This section finds the share of Te replaced by S giving AgInTe2 (I-42d) a density of 5.087 g/cm³, within 0.080 g/cm³, using PBEsol calculations in SIESTA. No runs are provided outside the set 0, 25, 50, 75 and 100 %.

Run 1: 0 %, result 5.888 g/cm³. The search started at an end of the setting range. That run gave a value above the target, so the remaining candidates all lie on one side of it. 50 % is next and gives 5.574 g/cm³. The previous step was too small. Going further, to 100 %, gives 4.901 g/cm³. The last two runs, joined by a straight line, give an estimate of 86 %. At 75 %, the nearest setting available, the result is 5.283 g/cm³. Between 75 % and 100 %, which are neighbours in the set of settings, the result crosses 5.087 g/cm³ without coming within the tolerance. Closest: 100 %, 4.901 g/cm³. Estimated position of 5.087 g/cm³ by linear interpolation: about 88 %.

The following table lists every run described above, in order of execution.

```
share replaced (%),density (g/cm³)
0,5.888
50,5.574
100,4.901
75,5.283
```